We wanted to find the share of S replaced by Te at which the band gap of HfSO5 (Pnma) came to 3.26 eV, within 0.03 eV, and answered this with HSE06@PBE calculations in GPAW 26.7.0. We took the crystal structures as previously relaxed with PBE. The available settings were 0, 25, 50, 75 and 100 %, and no calculations were made between or beyond them.

The first run, at 0 %, gave 6.11 eV. With the first run at the end of the available range and its result too high, every remaining candidate lay on one side. We took 25 % next and obtained 3.53 eV. The direction was right, though the step was too small. A run at 75 %, further along, gave 3.26 eV. This was within the tolerance of the target, and the search ended after three runs.